At which share of Hg replaced by Zn does Hg4Te3S (Pmm2) attain a longitudinal speed of sound of 3.64 km/s, within 0.06 km/s? The question was addressed by a series of Stillinger-Weber calculations in LAMMPS. Runs can be carried out at 0, 25, 50 and 75 % and at no other settings.

The first setting tested was 50 %, giving 3.44 km/s. Being below the target, this value calls for a second run to show which way to go. At 75 %, 3.75 km/s was obtained. It was found that 3.64 km/s falls between the results for 50 % and 75 %, which are neighbouring settings, while neither result is within the tolerance. The search was therefore ended without a match. 75 % is the closest, at 3.75 km/s. A linear estimate places the target at about 66 %.